# Search for the biaxial strain in the (001) plane at which Al2In2BAs5 (Cm) reaches a target mean nearest-neighbour distance

At which biaxial strain in the (001) plane does the mean nearest-neighbour distance of Al2In2BAs5 (Cm) reach 2.3392 Å, within 0.0010 Å? Calculations with PET-OMat-S+D3(BJ) in UPET 0.3.1 answer this. Runs are possible only at the following settings: -3, -2, -1 and 0 %.

First run at 0 %: 2.3477 Å.

The current value is too high. It is known that stretching a crystal usually moves its atoms apart. The next setting is therefore −1 %, giving 2.3394 Å.

That is close enough to the target, so the search stops here.